# Sheets that contain bismuth screened for a prescribed electron affinity

An electron affinity of 5.2 eV, within 0.1 eV, is the target of this search among 12 sheets that contain bismuth. For each candidate, the electron affinity is obtained from a separate PBEsol calculation in SIESTA 5.4.2.

For each candidate, the mean nearest-neighbour distance obtained in earlier calculations is shown below.

```
candidate,mean nearest-neighbour distance (Å)
BiClO,2.58
Bi4Te3S3,2.87
GeBiSbTe3Se,2.97
GeBiSbTe2Se2,2.91
BiI3,3.09
Bi3SbTe6,3.07
BiBr3,2.89
BiSb3Se2S4,2.72
Bi2S3,2.79
BiSb3Te2Se2S2,2.78
Bi2Te2S,2.91
BiSbTe3,3.06
```

For sheets that contain bismuth, it is known from earlier results that a larger mean nearest-neighbour distance is mostly accompanied by a smaller electron affinity. This trend is used to select the next candidate.

A first calculation is made for Bi3SbTe6, yielding 4.5 eV. A smaller mean nearest-neighbour distance is sought in the next candidate because the last result lies below the target. This leads to Bi2S3, with 2.79 Å, which gives 5.5 eV. From the last two results, a linear estimate points to a mean nearest-neighbour distance of roughly 2.87 Å. Among those left, Bi4Te3S3 is closest with 2.87 Å. It returns 5.1 eV. The search ends here, since this crystal reaches the target of 5.2 eV within the tolerance after three runs.